For Pd4Pt2Si3 (Amm2), we want a volume per atom of 13.4 Å³ (within 0.1 Å³) and ask which share of Pd replaced by Ni gives it. Calculations with SevenNet-l3i5 in SevenNet were used to find out. Only the settings 0, 25, 75 and 100 % were possible for the runs.

At 100 %, the result is 12.9 Å³.

The value from the first run, at the extreme setting, was too low. With only one direction left to go, we moved on to 75 %. This run gave 13.4 Å³.

We stopped here, since this result is within the tolerance. In total the search took two runs.